Question: which of 10 crystals that contain sulfur has an effective hole mass of 0.132 mₑ, within 0.020 mₑ? The effective hole mass is calculated with GLLB-SC in GPAW, one candidate at a time. Structures: relaxed with PBEsol prior to the calculations reported here. Values of the band gap from earlier calculations are given for each candidate in the table below.

```
candidate    structure  band gap (eV)
KYS2              R-3m            4.4
MgCu2SnS4          I-4            1.5
GeSnTeS            R3m            0.4
Zn2Cd2SeS3          Cm            2.3
GePb2Te2S         P3m1            1.0
Mg3Se2S         Cmc2_1            5.3
ZnHgSnSe2S2         C2            1.8
Pb2SeS           Fd-3m            0.8
BaS          rock salt            4.4
Mg3HgSeS3         P3m1            2.6
```

Earlier results for crystals that contain sulfur show that those with a larger band gap mostly have a larger effective hole mass. This guides the choice of candidates.

The first candidate is Zn2Cd2SeS3. Its effective hole mass comes out as 0.442 mₑ.

The result is too high. GeSnTeS, with a smaller band gap of 0.4 eV, follows and gives 0.088 mₑ.

By a linear estimate, the target corresponds to a band gap of roughly 0.6 eV. Of those left, Pb2SeS, at 0.8 eV, is the closest and yields 0.141 mₑ.

With a deviation from 0.132 mₑ inside the tolerance, this crystal is the one sought.